The aim was to identify which of 12 point defects in crystals that contain carbon had a change in volume per atom of -4.14 % within 0.20 %. Candidates were calculated one after the other with PBEsol in GPAW 26.7.0. Prior calculations supplied the distance to the site's neighbours for the candidates, which is tabulated as follows.

| candidate | crystal structure | defect | mean distance to neighbours (Å) |
|---|---|---|---|
| TiC | zinc blende | As-doped, cell of 32 atoms | 2.44 |
| In2CS | P3m1 | 12.5% Ti, +1% biaxial strain in the (0001) plane | 2.11 |
| Si5Ge2C3 | Cm | Bi-doped, cell of 30 atoms | 2.33 |
| Si6GeC | Pm | As-doped, cell of 32 atoms | 2.07 |
| Si6SnC | R3m | Bi-doped, cell of 32 atoms | 2.55 |
| SiSnC2 | P3m1 | Ge-doped, cell of 36 atoms | 2.05 |
| Ge2PbC3 | P3m1 | P-doped, cell of 24 atoms | 1.87 |
| Si7C | R3 | As-doped, cell of 32 atoms | 2.14 |
| NbMoCN | P3m1 | 11.1% Sb | 2.34 |
| TaNbC | P3m1 | 25% V | 2.08 |
| SiGeSn2C4 | P-4m2 | Ga-doped, cell of 32 atoms | 2.07 |
| SnGeSiC | R3m | In-doped, cell of 28 atoms | 2.18 |

Earlier results for point defects in crystals that contain carbon showed that those with a larger distance to the site's neighbours mostly had a larger change in volume per atom. This trend guided the choice of candidates.

The first candidate was Bi-doped Si6SnC, with a calculated change in volume per atom of 0.73 %. This result was too high, so a crystal with a smaller distance to the site's neighbours was taken next: As-doped Si7C, with 2.14 Å, gave 0.77 %. The value for As-doped Si7C did not follow the rule of thumb and lay further from the target. The distance to the site's neighbours alone thus did not decide the outcome, and the search proceeded. To lower the result, we selected Ge-doped SiSnC2, whose distance to the site's neighbours of 2.05 Å was smaller, and obtained 0.70 %. Since the value exceeded the target, the next candidate was chosen with a smaller distance to the site's neighbours. The calculation for P-doped Ge2PbC3 (1.87 Å) yielded -4.01 %. The search among crystals ended here, as this candidate matched the target within the tolerance.